On the biaxial strain in the (10-10) plane required for a chosen transverse speed of sound in BN (wurtzite)

We determine the biaxial strain in the (10-10) plane at which the transverse speed of sound of BN (wurtzite) reaches 10.632 km/s to within 0.008 km/s, using PBEsol calculations in Quantum ESPRESSO. The search is restricted to the discrete settings -3.6, -2.4, -1.2 and 0 %.

At 0 %, the first run returns 10.564 km/s.

With the extreme setting yielding an insufficient value in the first run, the remaining candidates all lie on a single side. The subsequent calculation at -2.4 % returns 10.689 km/s.

From a linear estimate through the last two points, the target should lie at roughly -1.3 %. At -1.2 %, the closest available setting, we obtain 10.634 km/s.

As this matches 10.632 km/s within the tolerance, the procedure is complete after three runs.